**SrSe (rock salt): share of Se replaced by Te required for a given Debye temperature**

The share of Se replaced by Te is sought at which the Debye temperature of SrSe (rock salt) comes to 226 K, within 3 K. The Debye temperature is calculated with PET-OMAD-S in UPET. Restriction: the setting is limited to 0, 25, 50, 75 and 100 %.

At 75 %, the first run gives 218 K. The value is too low. One run does not give the direction, so a second run follows at 25 %: 246 K. A straight line through the last two runs reaches the target at about 61 %. The nearest available setting is 50 %, which gives 225 K. This is close enough to the target, and the search ends here after three runs.